### Exercise: tuning the band gap of Ta3NbO10 (Pm) through the biaxial strain in the (100) plane

We want the biaxial strain in the (100) plane at which Ta3NbO10 (Pm) has a band gap of 1.551 eV. A deviation of up to 0.006 eV is acceptable. The calculations use PBEsol in GPAW 26.7.0. The allowed settings are 0, +1.5, +3 and +4.5 %, and no others.

Step 1: run at 0 %. The value is 1.720 eV. The first setting lies at the end of the range. Its value is too high. So the search continues on the one side that is left, with +1.5 %. This gives 1.565 eV. The value moved toward the target without reaching it. So we go further, to +3 %. The result is 1.549 eV. The result agrees with the target 1.551 eV within the tolerance. We stop after three runs.